The task is to find, among 9 single layers that contain selenium, a crystal with an effective electron mass of 0.32 mₑ. The tolerance is 0.01 mₑ. The calculations use r2SCAN in VASP 6.6.1, one candidate at a time. The geometries come from an earlier relaxation with r2SCAN+D3(BJ), a separate method.

The following table lists the minimum direct gap of the candidates. Each value is taken from earlier calculations.

```
candidate  minimum direct gap (eV)
ZrSeS                        1.595
GaSe                         2.580
MoSe2                        1.572
Bi2Te2Se                     1.475
InSe                         2.414
WMoTeSe3                     1.432
Hf3SeS5                      2.107
Mo2TeSe2S                    1.462
W2Se3S                       1.738
```

For single layers that contain selenium, earlier results link minimum direct gap and effective electron mass. When the minimum direct gap is larger, the effective electron mass is mostly smaller. This guides the search. The first candidate is W2Se3S. Its effective electron mass comes out at 0.35 mₑ. The result is too high. The search moves to a larger minimum direct gap. The next candidate is Hf3SeS5, at 2.107 eV. It yields 0.43 mₑ. The result for Hf3SeS5 moved away from the target. This goes against the rule of thumb. So the minimum direct gap is not all that counts. The search goes on. Since the result is too high, the next candidate has a larger minimum direct gap. It is InSe, whose minimum direct gap is 2.414 eV. The calculation gives 0.32 mₑ. This value is close enough to 0.32 mₑ. The search is complete after three runs.